Finding the thickness of a film with (110) faces that gives InN (zinc blende) the wanted minimum direct gap

At what thickness of a film with (110) faces does the minimum direct gap of InN (zinc blende) come to 0.446 eV, within 0.040 eV? This is settled by calculations with VASP using PBE. Calculations are available only at 3.6, 7.1, 10.7 and 14.3 Å, so the answer has to be drawn from these settings.

The first run, at 7.1 Å, gives 0.666 eV. The result exceeds the target, but one run alone does not reveal which way to move, so a further calculation at 3.6 Å follows and gives 1.177 eV.

Since the last step led away from the target, the calculation is placed on the other side at 10.7 Å and returns 0.429 eV. This value is within the tolerance of the target, so no further runs were needed, and the search was complete after three runs.